## Reaching a set minimum direct gap in GeS (single layer) by changing the biaxial strain in its plane

For GeS (single layer), which biaxial strain in its plane brings the minimum direct gap to 1.61 eV, within 0.01 eV? We calculate it with PBE, using FLEUR MaX-R8.1. The atoms sit where a prior PBEsol relaxation put them. The settings we can actually compute are -1.2, 0, +1.2 and +2.4 %, and no others.

The first run, at +1.2 %, gives 1.54 eV.

That is too low. One run does not tell us which way to go, so we try −1.2 % next and get 1.39 eV.

Drawing a line through the last two points puts the target near +2.3 %. We take +2.4 %, the closest option, and get 1.61 eV.

That is inside the tolerance. No further runs are needed.